For SnO2 (P4_2/mnm), the biaxial strain in the (001) plane giving a minimum direct gap of 0.86 eV (within 0.01 eV) is determined by a series of PW91 runs in FLEUR MaX-R8.1. Relaxation of the structures had been carried out beforehand with PBEsol. Calculations are available for 0, +1.2, +2.4 and +3.6 % only.

At 0 %, the first run yields 0.96 eV. The first run was made at the extreme setting and gave a value that is too high, so only settings on one side remain. The next run, at +2.4 %, gives 0.77 eV. A straight line through the last two runs reaches the target at about +1.3 %. The nearest available setting, +1.2 %, gives 0.86 eV. With this, the tolerance is satisfied. In total, three runs were made.